A crystal with a Sommerfeld coefficient of 0.630 mJ/(K²·mol of atoms), to within 0.030 mJ/(K²·mol of atoms), is to be found among 9 crystals that contain niobium. Each candidate is calculated in turn with PBEsol+DMFT in w2dynamics. The crystal structures had been relaxed with r2SCAN before these calculations. DMFT describes the paramagnet at 600 K. The following table lists the candidates together with their quasiparticle mass enhancement, taken from earlier calculations.

| candidate | mass enhancement |
|---|---|
| NbSi (Cmcm) | 1.09 |
| TiNbCo4 (F-43m) | 1.43 |
| NbTe4 (P4/mcc) | 1.06 |
| Nb2N (P-31m) | 1.10 |
| NbNi3 (I4/mmm) | 1.26 |
| MgNbPt2 (P4/mmm) | 1.07 |
| Nb3VN5 (Cm) | 1.55 |
| TaNbN2 (P-3m1) | 1.06 |
| ScNbC2 (R-3m) | 1.01 |

The choice was guided by earlier results for crystals that contain niobium, in which the Sommerfeld coefficient is mostly larger where the quasiparticle mass enhancement is larger. NbNi3 is calculated first. A Sommerfeld coefficient of 1.141 mJ/(K²·mol of atoms) is obtained. With the result too high, Nb2N is taken next, as its quasiparticle mass enhancement of 1.10 is smaller. It gives 1.009 mJ/(K²·mol of atoms). A crystal with a smaller quasiparticle mass enhancement is required, as the last value is too high. NbTe4, whose quasiparticle mass enhancement is 1.06, yields 0.634 mJ/(K²·mol of atoms). The target of 0.630 mJ/(K²·mol of atoms) is matched within the tolerance by this crystal, and the search was closed after three runs.